### The longitudinal speed of sound of CaSe (rock salt) as a function of pressure

The question is at which pressure the longitudinal speed of sound of CaSe (rock salt) reaches 5.29 km/s, within 0.03 km/s. Calculations with PBEsol in Quantum ESPRESSO answer it. Calculations are available only at 0, 1.5, 3 and 6 GPa, so the answer must be chosen from these settings.

The first run, at 1.5 GPa, gives 5.18 km/s. With the value below the target and no slope available from one run, a second run is made at 6 GPa, giving 5.55 km/s. From a linear estimate based on the last two runs, the target should lie near 2.8 GPa. The run at 3 GPa, the nearest available setting, gives 5.28 km/s. The target of 5.29 km/s is thereby reached within the tolerance, after three runs in total.